**Screening crystals that contain tin by formation energy**

We look for a crystal with a formation energy of -0.298 eV/atom within 0.030 eV/atom among 14 crystals that contain tin. Each candidate gets its own PBE+D3(BJ) calculation in VASP. From earlier calculations we already know the mean nearest-neighbour distance of every candidate. The table collects these values.

| candidate | structure | mean nearest-neighbour distance (Å) |
|---|---|---|
| SiSn3S8 | P-3m1 | 2.5177 |
| In2Au3SnBi3 | P3m1 | 2.8933 |
| HfSnSe2S2 | Pm | 2.5886 |
| WSnSe2S2 | P-6m2 | 2.6087 |
| Sn2TeSe3 | C2/m | 2.7694 |
| NbSn3Se4S4 | P3m1 | 2.6469 |
| NaSnP | P6_3mc | 2.7066 |
| Hf2Sn2Te3Se2S3 | Pm | 2.6469 |
| WSnTe3Se | P3m1 | 2.9285 |
| Mg2CdSn3O6 | P4mm | 2.1343 |
| HfSnPbC | Pmm2 | 2.3656 |
| SnTeSe | Pm | 2.8322 |
| NbSn3S8 | P-6m2 | 2.5785 |
| ZrSn4Se2S8 | P3m1 | 2.5997 |

We let earlier results guide the choice: for crystals that contain tin, the formation energy is mostly higher where the mean nearest-neighbour distance is larger.

A first calculation for WSnSe2S2 yields -0.352 eV/atom. We need a larger mean nearest-neighbour distance and take NbSn3Se4S4, with 2.6469 Å. It returns -0.350 eV/atom. The value lies below the target, so the next candidate has a larger mean nearest-neighbour distance: NaSnP at 2.7066 Å, giving -0.336 eV/atom. A linear estimate from the last two results suggests a mean nearest-neighbour distance of roughly 2.8686 Å. The closest remaining candidate is In2Au3SnBi3 (2.8933 Å), which yields -0.089 eV/atom. A straight line through the last two results places the target at a mean nearest-neighbour distance of about 2.7353 Å. Among the remaining candidates, Sn2TeSe3 comes nearest, with 2.7694 Å, and gives -0.291 eV/atom. The result satisfies the target -0.298 eV/atom, so the search ends here. It takes five runs.